## Finding a crystal with a wanted effective electron mass among crystals of four elements

This search goes through 14 crystals of four elements looking for an effective electron mass of 0.623 mₑ within 0.030 mₑ. The effective electron mass of each candidate comes from a separate LDA calculation in SIESTA. The structures used here were relaxed beforehand with PBE+D3(BJ).

Here is the band gap for each candidate, as found in earlier calculations.

```
candidate          band gap (eV)
As3PH16F4 (Cm)              5.46
Al2GaB3N6 (Amm2)            3.22
ZnAl2SiO6 (P-3m1)           0.61
Sc2Bi2Te3Se3 (Cm)           0.35
Al2BiPO8 (P222)             1.40
ZrHfTi2O8 (Pmm2)            2.19
Sb2SeSI2 (Pmc2_1)           1.20
YTaBr5Cl3 (P1)              1.21
TiBeBi2O6 (P4mm)            1.52
InBi3Se3S3 (R3m)            0.41
ZrGe2SnO8 (Pmm2)            0.68
Al7GaTe4Se4 (R3m)           0.50
LiInP2O6 (C2)               1.74
MgZnSn2O4 (P4mm)            1.29
```

In earlier results for crystals of four elements, the effective electron mass was mostly larger where the band gap was larger. We use that to pick the next candidate. To begin, we calculate TiBeBi2O6 and obtain 0.290 mₑ. Below target. Going to a larger band gap, we calculate Al2GaB3N6 (3.22 eV) and get 0.610 mₑ. The result lies within the tolerance, which makes this crystal the answer.